The search covers 9 crystals that contain ruthenium. Formation energy is calculated successively with LDA in the unnamed plane-wave code until a value within 0.050 eV/atom of −0.438 eV/atom is found.

Mean atomic mass of the candidates, known in advance:

| candidate | structure | mean atomic mass (u) |
|---|---|---|
| Ti2CuRu | P2_1/m | 65 |
| Co3RuSi8 | Pm-3m | 42 |
| Ir5Ru | C2/m | 177 |
| Ru2PS2Br | P2_1 | 63 |
| Gd2MnRuO6 | Fm-3m | 57 |
| CoPd2RuSi8 | P2/m | 50 |
| ZrRuSiN | R3m | 59 |
| Ru3Mo | P6_3/mmc | 100 |
| RuO2 | Pa-3 | 44 |

Earlier results for crystals that contain ruthenium show that those with a higher mean atomic mass mostly have a higher formation energy. This guides the choice of candidates. First calculated: RuO2, with a formation energy of −1.360 eV/atom. Since the value is below the target, Ru3Mo is chosen for its higher mean atomic mass (100 u). Result: −0.062 eV/atom. The value is too high. Ti2CuRu, whose mean atomic mass is lower at 65 u, is calculated next and gives −0.215 eV/atom. Since the value is above the target, CoPd2RuSi8 is chosen for its lower mean atomic mass (50 u). Result: −0.419 eV/atom. The crystal sought has been found, after four runs.